Which of 10 crystals that contain gallium has a band gap of 0.7 eV, within 0.1 eV? The band gap is calculated with AM05 in SIESTA 5.4.2, one candidate at a time.

Values of the mean nearest-neighbour distance for all candidates, known from earlier calculations, are given here.

| candidate | mean nearest-neighbour distance (Å) |
|---|---|
| Al2Ga3As2P3 (R3m) | 2.3954 |
| BaGa3Pt (I4mm) | 2.7143 |
| Ga4In (P4/nbm) | 2.7163 |
| GaP (wurtzite) | 2.3676 |
| AlGa2N3 (R3) | 1.9205 |
| ScGaIn4N6 (P3) | 2.0671 |
| Ga4As3P (Pmm2) | 2.4207 |
| GaIn4As4P (I-4m2) | 2.5842 |
| GaIn10Sn (C2) | 3.2452 |
| Ga2CdS4 (I-4) | 2.3407 |

To choose among the candidates, we use what earlier results for crystals that contain gallium show: a larger mean nearest-neighbour distance mostly comes with a smaller band gap. The first calculation, for GaIn10Sn, gives a band gap of 0.0 eV. That is too low, so the next candidate has a smaller mean nearest-neighbour distance: Ga4In, with 2.7163 Å. It gives 0.0 eV. The result falls short, and the next choice is Ga4As3P, whose mean nearest-neighbour distance of 2.4207 Å is smaller. It yields 0.7 eV. With this result the search is complete, and this is the crystal that was looked for.